## Finding the share of P replaced by As that gives Al3In2P5 (Imm2) the wanted density

Here's a search for the share of P replaced by As at which Al3In2P5 (Imm2) has a density of 3.44 g/cm³ (tolerance 0.06 g/cm³). All runs are PBEsol, done in the unnamed code. For reference, the setup only allows runs at 0, 40, 60, 80 and 100 %.

First run: 60 %, giving 4.18 g/cm³. That's too high, and from one run there's no telling which way to go, so the second run is at 100 %. It gives 4.59 g/cm³. That went the wrong way, so the next setting is 0 %, on the opposite side. It comes out at 3.47 g/cm³. The search ends at 0 %, with 3.47 g/cm³ against 3.44 g/cm³, after three runs in total.